The goal is to find the biaxial strain in the (001) plane that gives Ti2SnPb3O9 (P4mm) a minimum direct gap of 2.91 eV, within 0.03 eV. Calculations with r2SCAN in VASP are used for this. The crystal structures had been relaxed with PBEsol before these calculations. The set of possible settings is -1.5, -0.75, 0, +0.75 and +1.5 %, and no others can be run.

The search begins at 0 %. Here the result is 2.46 eV. This value is too low. One run does not show which way to go. So a second run is made at +1.5 %. It gives 2.21 eV.

The direction of the last step was wrong. A run on the other side, at -0.75 %, gives 2.65 eV. A linear estimate from the last two runs puts the target near -2.08 %. The closest setting I can use is -1.5 %. The result there is 2.90 eV. This result is within the tolerance of the target. The search ends here.